This section asks one question. What share of Sc replaced by Ga gives Sc2GeO5 (C2/c) a Debye temperature of 531.01 K, within 3.00 K? Runs with PBEsol in the unnamed plane-wave code settle it. The calculations can be done at 0, 33.3, 41.7 and 100 % only.

We start at 0 %. The result is 570.00 K. The search started from an extreme setting. That run gave a value that was too high. All remaining settings therefore lie on one side. The next choice was 41.7 %, which gave 530.46 K. The result lies within the tolerance. No further runs are needed. An interpolation between the runs gives about 41.12 % for exactly 531.01 K.